Target: a minimum optical phonon frequency of 94.01 cm⁻¹ for KMgAs (P4/nmm), within 0.70 cm⁻¹, to be reached by adjusting the biaxial strain in the (100) plane. Runs use PET-OMAD-S in UPET 0.3.1. We can run at -3, -1.5, 0, +1.5 and +3 %, nothing in between.

First run at -3 % gives 103.32 cm⁻¹.

The first run used an extreme setting and gave a value that is too high, so only settings on one side remain. Next is 0 %, which gives 98.57 cm⁻¹.

Following a straight line through the last two runs, about +2.9 % should hit the target. At +3 %, the nearest setting available, the result is 89.75 cm⁻¹.

A straight line through the last two runs reaches the target at about +1.6 %. The nearest available setting is +1.5 %, which gives 94.24 cm⁻¹.

Target reached within the tolerance after four runs, so no further runs are needed.